### Crystals that contain niobium screened for a target maximum zone-centre phonon frequency without LO shift

Among 11 crystals that contain niobium, the task is to find one with a maximum zone-centre phonon frequency without LO shift of 203.59 cm⁻¹, within 20.00 cm⁻¹. The maximum zone-centre phonon frequency without LO shift is calculated with r2SCAN in the unnamed plane-wave code, one candidate at a time.

For each candidate, the mean nearest-neighbour distance has been calculated before. These values are collected in the table below.

```
candidate,structure,mean nearest-neighbour distance (Å)
TaNb2VC4,I-4m2,2.18
NbRuN2,P-3m1,2.12
Nb5Cr4W,P4/mmm,2.69
Nb3W2,Fmmm,2.76
NbS,NiAs type,2.52
Zr2TiNbN4,P4/mmm,2.23
NbGe2,I4/mmm,2.77
NbVMo,I4mm,2.68
TaNbMo2,Cmm2,2.71
NbNi2Rh,P4/mmm,2.61
NbMo2,CdI2 type,2.75
```

The selection is guided by a trend seen in earlier results for crystals that contain niobium: a larger mean nearest-neighbour distance mostly comes with a lower maximum zone-centre phonon frequency without LO shift. A first calculation for NbRuN2 gives a maximum zone-centre phonon frequency without LO shift of 653.78 cm⁻¹. That is too high. A candidate with a larger mean nearest-neighbour distance is needed, so NbMo2 (2.75 Å) comes next and gives 236.31 cm⁻¹. Since the value is too high, the next choice is NbGe2, with a larger mean nearest-neighbour distance of 2.77 Å. The result is 214.18 cm⁻¹. The result lies within the tolerance, which makes this the crystal the search set out to find.